We seek the biaxial strain in the (001) plane at which TiRu (CsCl type) has a mean nearest-neighbour distance of 2.6448 Å, to within 0.0009 Å. The mean nearest-neighbour distance is calculated with PBEsol using GPAW 26.7.0. Consider only -0.5, 0, +0.5 and +1 %, since runs at any other setting are not possible here.

At 0 %, the calculation yields 2.6384 Å. With the value too low, the next setting is chosen on the side indicated by the fact that stretching a crystal usually moves its atoms apart. This is +1 %, and the result is 2.6508 Å.

A straight line through the last two runs reaches the target at about +0.52 %. The nearest available setting is +0.5 %, which gives 2.6445 Å. The result is within the tolerance of the target value, so no further run is needed. The search took three runs.

The complete sequence of runs is summarized below.

```
strain (%)  mean nearest-neighbour distance (Å)
0                                        2.6384
1                                        2.6508
0.5                                      2.6445
```